We look for a c-axis product of resistivity and mean free path of 10.309 ×10⁻¹⁶ Ω m², to within 2.000 ×10⁻¹⁶ Ω m², among 13 crystals of two elements, calculating the candidates one by one with r2SCAN in the unnamed plane-wave code. Earlier calculations provide the volume per atom of every candidate. We collect them in the following table.

| candidate | volume per atom (Å³) |
|---|---|
| Ta2Si (CdI2 type) | 17.51 |
| CoRu2 (P-62m) | 12.43 |
| LaPd2 (P6/mmm) | 22.59 |
| Ag2Au (R-3m) | 17.34 |
| TaMo5 (P4/mmm) | 15.98 |
| Hf2Ni (I4/mcm) | 17.72 |
| Ti3Cu2 (I4/mmm) | 14.73 |
| NbAu3 (P4/mmm) | 17.47 |
| MgCu2 (P6/mmm) | 14.04 |
| TiAl2 (I4/mmm) | 15.99 |
| Sc2C (R-3m) | 17.72 |
| Zr3Ag (I4/mmm) | 21.29 |
| CaSi2 (CdI2 type) | 21.43 |

To choose the next candidate, we rely on a trend seen in earlier results for crystals of two elements: a larger volume per atom mostly comes with a larger c-axis product of resistivity and mean free path.

We start with Ta2Si, which gives 25.167 ×10⁻¹⁶ Ω m².

The result is above the target, so we pick a crystal with a smaller volume per atom. Ag2Au, at 17.34 Å³, gives 11.386 ×10⁻¹⁶ Ω m².

So this is the crystal in question, and no further candidates need to be checked.